Which share of Zn replaced by Hg gives Zn2TeS (P3m1) the wanted lattice parameter a

This entry looks for the share of Zn replaced by Hg at which Zn2TeS (P3m1) has a lattice parameter a of 4.2787 Å, within 0.0200 Å. The runs use PBEsol in SIESTA. Calculations can be run at 0, 25, 50, 75 and 100 % and at no other settings.

The first calculation is done at 75 %. It gives 4.3331 Å.

The value lies above the target. A second point is needed. At 50 %, the result is 4.2667 Å. The search ends here, after two runs. The result is within the tolerance.